Search over biaxial strain in the (001) plane for a target density in Sc2AlGaInN5 (Cm)

The aim here is to find the biaxial strain in the (001) plane at which Sc2AlGaInN5 (Cm) has a density of 5.62 g/cm³, within 0.01 g/cm³. The density was calculated with PBE in the unnamed code. The setting can take only the values -1.5, 0, +1.5 and +3 %, and no other values were available for the calculations.

At +1.5 %, the first calculation yields 5.52 g/cm³.

Our value is too low. We know that stretching a crystal usually lowers its density, so the next setting to try is 0 %, and it yields 5.61 g/cm³.

This is within the tolerance, so the search is complete.